## Cr2MoO9 (P4/mmm): adjusting pressure to reach a set lattice parameter a

At what pressure does Cr2MoO9 (P4/mmm) have a lattice parameter a of 3.650 Å, within 0.003 Å? AM05 runs in SIESTA are used to find out. Runs are possible only at 0, 2.5, 5 and 10 GPa.

At 10 GPa, the first result is 3.625 Å. Current value: too low. It is known that pressure usually shortens the lattice parameters. Accordingly, 2.5 GPa comes next and gives 3.663 Å. The last two results, joined by a straight line, point to about 5.1 GPa. At 5 GPa, the closest setting, the value is 3.650 Å. That meets the target: 5 GPa, with 3.650 Å, after three runs.